The aim of this series of runs is to find the biaxial strain in the (0001) plane at which the density of GeBi3SbTe7 (P3m1) reaches 7.13 g/cm³, within 0.01 g/cm³. Each run is a rev-vdW-DF2 calculation in VASP 6.6.1. Because runs are possible only at -1.2, 0, +1.2 and +2.4 %, any setting outside this list lies beyond what the data set can address.

The initial run is made at 0 % and gives 7.21 g/cm³. The result up to here was too high. Given that stretching a crystal usually lowers its density, the appropriate next setting was +2.4 %, and it gave 7.06 g/cm³. A linear estimate from the last two runs places the target near +1.3 %, so the next run is made at the nearest available setting, +1.2 %. It yields 7.13 g/cm³. That result lies close enough to the target of 7.13 g/cm³, and no further runs were needed.